**Selecting from crystals of three elements by Debye temperature**

Find which of 11 crystals of three elements has a Debye temperature within 10.00 K of 206.04 K. Each candidate is calculated in turn, using r2SCAN in GPAW 26.7.0. The candidates and their mean nearest-neighbour distances, as found in earlier calculations, are given in the table.

```
candidate     structure  mean nearest-neighbour distance (Å)
GaAlSb2           P-4m2                               2.6617
LiCdBi     half-Heusler                               2.9681
NaSnSb           P6_3mc                               3.0266
CoSiGe           P4/nmm                               2.3497
GaAgTe2           I-42d                               2.6736
ZrCoP      half-Heusler                               2.4580
LaTlS2             R-3m                               3.0023
MgSiP2            I-42d                               2.3284
TaNbSi2          P4/mmm                               2.5676
In2SbP            P-4m2                               2.6509
CsNa2Sb         Heusler                               3.4949
```

Among crystals of three elements, a larger mean nearest-neighbour distance has mostly gone with a lower Debye temperature in earlier results, and we use this to choose. The calculation for TaNbSi2, taken first, gives 391.76 K. Too high, so NaSnSb is tried next, with its larger mean nearest-neighbour distance of 3.0266 Å. Result: 192.36 K. A linear estimate from the last two results gives a mean nearest-neighbour distance of roughly 2.9951 Å. The closest remaining candidate is LaTlS2, at 3.0023 Å, which gives 212.80 K. The result agrees with the target of 206.04 K within the tolerance, so this is the crystal sought.